### Selection of crystals that contain tungsten by minimum direct gap

Which of 15 crystals that contain tungsten has a minimum direct gap of 2.01 eV, within 0.03 eV? The minimum direct gap is calculated for one candidate at a time with HSE06@PBE in GPAW. The calculations use structures relaxed earlier with PBE+D3(BJ).

Each candidate's mean atomic mass, known in advance, is given below.

| candidate | mean atomic mass (u) |
|---|---|
| WSe3 (P4/mbm) | 105.2 |
| W2Mo2Se5S3 (Pm) | 87.6 |
| W3MoTe2Se6 (Pmm2) | 114.7 |
| W4SeS7 (R3m) | 86.6 |
| W3MoTe2Se6 (Pm) | 114.7 |
| W2Mo2Se3S5 (Pm) | 79.7 |
| WMo3Te2Se3S3 (Pm) | 88.3 |
| W2TeSe3 (Pmc2_1) | 122.0 |
| W2SeS3 (Pmm2) | 90.5 |
| W2Mo2Se7S (Cm) | 95.4 |
| WMo2Se3S3 (Cm) | 78.8 |
| WMo3S8 (Cm) | 60.7 |
| WMoS4 (P-6m2) | 68.0 |
| W4SeS7 (P3m1) | 86.6 |
| WMo3Se3S5 (P3m1) | 72.4 |

In earlier results for crystals that contain tungsten, those with a higher mean atomic mass mostly showed a smaller minimum direct gap. Candidates are chosen with this in mind.

Starting with W4SeS7 (P3m1), the result is 1.90 eV. To raise the result, W2Mo2Se3S5, with a lower mean atomic mass of 79.7 u, is calculated next: 1.71 eV. With W2Mo2Se3S5 the result moved away from the target, so mean atomic mass is an imperfect guide. To raise the result, WMo3S8, with a lower mean atomic mass of 60.7 u, is calculated next: 1.99 eV. The search ends here, as this crystal fulfils the requirement.